At which biaxial strain in the (0001) plane does the volume per atom of InAlN2 (P3m1) reach 12.62 Å³, within 0.03 Å³? We answer this with calculations using LDA in VASP. Runs are available at -1.5, -0.75, 0, +0.75 and +1.5 % and at no other settings.

A first calculation at +0.75 % yields 12.76 Å³. Our current value is too high. Because stretching a crystal usually gives it more volume, the next run uses −0.75 %, and the result is 12.50 Å³. A straight line through the last two runs reaches the target at about −0.06 %. The nearest available setting is 0 %, which gives 12.63 Å³. This lies within the tolerance, so we are done.